We have 9 crystals that contain oxygen. We want one whose minimum direct gap is 4.8 eV, give or take 0.1 eV. Candidates are calculated one by one with r2SCAN in VASP 6.6.1. From earlier calculations we have the formation energy of all candidates. The table lists them.

| candidate | formation energy (eV/atom) |
|---|---|
| CaMoPb2O6 (Fm-3m) | -2.038 |
| La2MgTiO6 (P4/mmm) | -3.533 |
| Ca2ZnMoO6 (I4/m) | -2.590 |
| Mg4ZrSnO8 (F-43m) | -2.905 |
| ZrSnPb2O6 (Pmm2) | -2.193 |
| Sc2TaNbO8 (Pnc2) | -3.374 |
| CaZrAl2O6 (P4/mmm) | -3.279 |
| CaHfPb2O6 (P4mm) | -2.319 |
| ZrO2 (Pbcn) | -3.762 |

We use a rule from earlier results for crystals that contain oxygen. A higher formation energy usually comes with a smaller minimum direct gap. This guides the choice.

1. La2MgTiO6 comes first. Its minimum direct gap is 2.3 eV.
2. This is below the target. Next comes ZrO2, whose formation energy is lower: -3.762 eV/atom. It gives 4.8 eV.

The search ends here. This crystal is the one.